The question was at which strain along [001] under uniaxial stress Ir2RuW (Pmm2) would have a density of 19.66 g/cm³, to within 0.02 g/cm³. Calculations with PBEsol in VASP 6.6.1 were used to answer it. We were able to run the calculations at -1, 0, +1 and +2 % and at no other settings.

The first run, at 0 %, gave 19.57 g/cm³. At this point the value was too low. From physics, stretching a crystal usually lowers its density. Following this, -1 % was run next and gave 19.67 g/cm³. The result was within the tolerance, and the search ended here after two runs. From an interpolation between the runs, exactly 19.66 g/cm³ would be reached at about -0.90 %.